Search among phosphorus-doped crystals for a set substitution energy

Question: which of 8 phosphorus-doped crystals has a substitution energy of 6.9 eV, within 0.3 eV? The substitution energy is calculated for one candidate at a time, with PBEsol in the unnamed plane-wave code. Listed here: change in volume per atom for every candidate, taken from earlier calculations.

| candidate | crystal structure | defect | change in volume (%) |
|---|---|---|---|
| GeO2 | P4_2/mnm | P-doped, cell of 48 atoms | 0.22 |
| WB3 | R-3m | P-doped, cell of 32 atoms | 2.57 |
| SiGe3Sn2 | P3m1 | P-doped, cell of 24 atoms | -0.41 |
| LuVO4 | I4_1/amd | P-doped, cell of 36 atoms | 3.03 |
| Li2MnO3 | C2/m | P-doped, cell of 36 atoms | 4.78 |
| Cu3AsS4 | Pmn2_1 | P-doped, cell of 32 atoms | -0.01 |
| Pt2TeSe2S | Cm | P-doped, cell of 36 atoms | -0.72 |
| Mg2Zn2HgSe5 | I-4m2 | P-doped, cell of 50 atoms | -0.34 |

Guide for the choice: in earlier results for phosphorus-doped crystals, change in volume per atom and substitution energy mostly rise together. Beginning with P-doped GeO2 gives 1.1 eV. The result lies below the target. The next candidate therefore has a larger change in volume per atom: P-doped LuVO4, at 3.03 %, which gives 6.9 eV. This is the crystal that was looked for, so the search stops here.